This experiment searches 13 crystals that contain magnesium for a maximum zone-centre phonon frequency without LO shift of 620.4 cm⁻¹, allowing 20.0 cm⁻¹ either way. Each candidate is calculated separately with PBEsol, using Quantum ESPRESSO 7.5. The table below summarises the mean nearest-neighbour distance for each candidate, taken from earlier calculations.

| candidate | structure | mean nearest-neighbour distance (Å) |
|---|---|---|
| MgTiO3 | cubic perovskite | 2.0558 |
| SrMgF4 | R-3m | 2.1899 |
| Mg3PCl3 | Pm-3m | 2.5960 |
| BaMgAg2P2O8 | P-3m1 | 1.7950 |
| Mg3CdO4 | Pm-3m | 2.1989 |
| MgZn2S3 | P3m1 | 2.3349 |
| MgScAu2 | Heusler | 2.8578 |
| MgSe | rock salt | 2.7248 |
| Mg3NF3 | Pm-3m | 2.1089 |
| MgF2 | P6_222 | 1.8688 |
| MgZn5O6 | P31m | 1.9697 |
| MgZnTeSe | R3m | 2.5242 |
| MgB2 | P6/mmm | 2.0092 |

A guide for the search comes from earlier results for crystals that contain magnesium. Within this group, a larger mean nearest-neighbour distance mostly goes with a lower maximum zone-centre phonon frequency without LO shift.

Candidate 1 is MgSe, giving 190.0 cm⁻¹. The value is too low, so the search turns to a smaller mean nearest-neighbour distance: Mg3NF3, at 2.1089 Å, gives 578.3 cm⁻¹. From the last two points, a straight line suggests a mean nearest-neighbour distance of about 2.0421 Å. Among those left, MgTiO3 is closest at 2.0558 Å. Its result is 639.2 cm⁻¹. With this the search is complete. This crystal meets the target of 620.4 cm⁻¹ within the tolerance.